Determination of the share of Se replaced by S at which Cd4TeSe3 (Cm) attains a target volume per atom

The question addressed was at which share of Se replaced by S the volume per atom of Cd4TeSe3 (Cm) attains 26.91 Å³, within 0.10 Å³. It was answered by Stillinger-Weber calculations performed with LAMMPS. No runs can be carried out except at 0, 33.3, 66.7 and 100 %.

Initially, 33.3 % was used, and 28.41 Å³ was obtained. With the value above the target and only one run available, a second point was required. At 66.7 %, 27.66 Å³ was obtained.

The direction of the last step was correct, but a larger change was required. At 100 %, 26.93 Å³ was obtained. The value of 26.93 Å³ at 100 % satisfies the target. The search was ended after three runs.